The task is to find, among 12 crystals that contain titanium, one with a density of 6.0 g/cm³ within 0.3 g/cm³. Candidates are calculated one after another using WC in SIESTA 5.4.2. The mean atomic mass needs no calculation, as it is known for all candidates. It is shown in the table below.

```
candidate,structure,mean atomic mass (u)
Ti4Sn2CN,P-3m1,56.86
HfTiO4,P4/nbm,48.39
TiO2,fluorite,26.62
HfTiPb2O6,Amm2,73.68
HfTiWN3,P3m1,75.37
TiNbW2Si4,Pmm2,77.60
CdTiO3,R-3,41.65
Hf2TiN3,Immm,74.48
La2TiBiO6,P4/mmm,63.07
HfTi2C3,P-3m1,51.71
TiSiO4,P-3m1,23.32
Ti3VO8,Cmmm,26.88
```

To guide the choice, we rely on earlier results for crystals that contain titanium: where the mean atomic mass is higher, the density is mostly higher as well. Our first candidate, La2TiBiO6, gives 7.1 g/cm³. To bring the value down, we pick a crystal with a lower mean atomic mass: Ti4Sn2CN, at 56.86 u. This gives 6.5 g/cm³. A straight line through the last two results puts the target at a mean atomic mass of about 51.68 u. Of the remaining candidates, HfTi2C3 comes nearest (51.71 u), and it gives 8.0 g/cm³. This result for HfTi2C3 goes against the rule of thumb, moving away from the target. The mean atomic mass is evidently not the only factor, so the search goes on. To bring the value down, we pick a crystal with a lower mean atomic mass: CdTiO3, at 41.65 u. This gives 5.9 g/cm³. This is the crystal we were looking for, so the search stops here.